The task is to find which of 14 crystals of four elements has a minimum direct gap of 1.92 eV, to within 0.10 eV. We work through the candidates one by one. The calculations use LDA in GPAW 26.7.0. The structures used here come from an earlier relaxation with PBE+D3(BJ). Below is the known mean atomic mass for each candidate.

```
candidate           mean atomic mass (u)
ZnCdSn2O4 (P4mm)                    59.9
Ga3InTeSe3 (P3m1)                   86.1
AgPH2O2 (C2/m)                      28.8
HfTiGe2O8 (Pmm2)                    41.6
BiSbSe2I2 (Pmc2_1)                 123.7
BiAsN2F2 (C2/c)                     58.3
BiSbTe2Se (R3m)                    133.0
SrCa2SnF8 (P4mm)                    36.5
YInSe2S (R3m)                       78.7
Hg3AsSe4I (P6_3mc)                 124.4
W3MoSe4S4 (P-6m2)                   91.0
LuScCl2O2 (P4mm)                    53.8
WMoTeSe3 (P3m1)                    107.4
ScVAs2Cl2 (Pm)                      52.8
```

The choice was guided by earlier results for crystals of four elements. In that group, those with a higher mean atomic mass mostly have a smaller minimum direct gap. First we calculate ScVAs2Cl2. It gives 0.40 eV. Since the result is too low, we look for a lower mean atomic mass. AgPH2O2 has 28.8 u. Its result is 2.48 eV. The last two results give a linear estimate of about 35.3 u for the mean atomic mass. Among those left, SrCa2SnF8 is nearest, at 36.5 u. It gives 3.76 eV. With SrCa2SnF8, we got further from the target. This does not fit the rule of thumb. The mean atomic mass is only part of the story. The search continues. Since the result is too high, we look for a higher mean atomic mass. HfTiGe2O8 has 41.6 u. Its result is 1.97 eV. This is within the tolerance. So this crystal is the one, found after four runs.